# Solution sheet: band gap of crystals that contain oxygen

Task: among 13 crystals that contain oxygen, find one with a band gap of 2.237 eV, within 0.200 eV. Each candidate is calculated in turn with mBJ in VASP. All structures had been relaxed with PBEsol first. That is a different method from the one used here.

The mean atomic mass of each candidate is already known:

```
candidate   structure  mean atomic mass (u)
CaMg3O4         Pm-3m                  22.1
Si2As3PO14         P1                  26.8
GaInO2           R-3m                  54.1
InAgO2       P6_3/mmc                  63.7
Si2As2O        Cmc2_1                  44.4
GaPO4          C222_1                  27.4
ZnAlInO4          R3m                  38.7
MgTiO3            R3c                  24.0
Cu2O             R-3m                  47.7
AlGaO3             Cm                  28.9
GaCuO2       P6_3/mmc                  41.3
KYSO             P2/m                  44.0
ScGaO3            R3c                  32.5
```

For crystals that contain oxygen, those with a higher mean atomic mass mostly have a smaller band gap. This guides the choice.

1. Si2As3PO14 is calculated first. Its band gap is 4.529 eV.
2. Above the target. The next candidate, ZnAlInO4, has a higher mean atomic mass of 38.7 u. It gives 2.158 eV.

This is the crystal we were looking for.